Among 8 crystals that contain titanium, which one has a Young's modulus of 147.76 GPa to within 8.00 GPa? We calculate the Young's modulus with PET-MAD-S 1.6 in UPET 0.3.1, taking one candidate at a time. The following table gives the formation energy for each candidate. All values come from earlier calculations.

| candidate | structure | formation energy (eV/atom) |
|---|---|---|
| TiNbGe4 | F222 | −0.37 |
| HfTiVN3 | P-3m1 | −1.70 |
| Ti3TaSi4 | Pm | −0.74 |
| ZrTi3Si4 | Pm | −0.83 |
| TiAl4Cu | Cmme | −0.06 |
| Hf2Ti3NbN6 | C2/m | −1.82 |
| TiNbMo2Si4 | Pmm2 | −0.30 |
| TiMoN | I-4m2 | −0.96 |

Among crystals that contain titanium, a higher formation energy mostly goes with a lower Young's modulus, as earlier results show. This tells us which candidates to try first.

Our first calculation is for TiNbGe4, and the result is 219.42 GPa.

Too high. Following the rule of thumb, we move to a higher formation energy and calculate TiAl4Cu (−0.06 eV/atom), which gives 65.00 GPa.

The linear estimate from the last two results is a formation energy of about −0.23 eV/atom. Among the remaining crystals, TiNbMo2Si4, with −0.30 eV/atom, is nearest, and its value is 193.79 GPa.

The search ends here without a match. Taken together, the results so far and the rule that guided the search place the wanted crystal at a formation energy between −0.30 eV/atom and −0.06 eV/atom. However, none of the candidates still untried falls in that interval. The nearest result came from TiNbMo2Si4, with 193.79 GPa.